Which of these 11 crystals of space group Cmc2_1 has a maximum zone-centre phonon frequency without LO shift of 924 cm⁻¹, within 30 cm⁻¹? I calculated the maximum zone-centre phonon frequency without LO shift one candidate at a time with SevenNet-l3i5 in SevenNet.

For each candidate, the bulk modulus from earlier calculations is as follows.

```
candidate  bulk modulus (GPa)
BaSrCdP2                40.53
Zn3Te2Se                48.21
BaSrHgP2                38.65
Ga2InSb3                32.85
InB2N3                 234.24
Li4SnS3O                38.35
Ca2Nb2O7               100.16
BaSrZnP2                44.86
Cu2SiO3                 51.43
BaCa2As2                34.41
Li4TiS3O                38.04
```

Among crystals of space group Cmc2_1, a higher bulk modulus has mostly gone with a higher maximum zone-centre phonon frequency without LO shift in earlier results, so the search uses that as a guide.

Li4TiS3O goes first and comes out at 691 cm⁻¹.

That's too low, so next is a crystal with a higher bulk modulus: Ca2Nb2O7, at 100.16 GPa. It gives 854 cm⁻¹.

The result is below the target, so the next candidate should have a higher bulk modulus. InB2N3 has 234.24 GPa and comes out at 1000 cm⁻¹.

Nothing found after three runs. The goal was 924 cm⁻¹, and the results point to a bulk modulus somewhere between 100.16 GPa and 234.24 GPa. No candidate left to try sits in that range. The nearest value came from Ca2Nb2O7, with 854 cm⁻¹.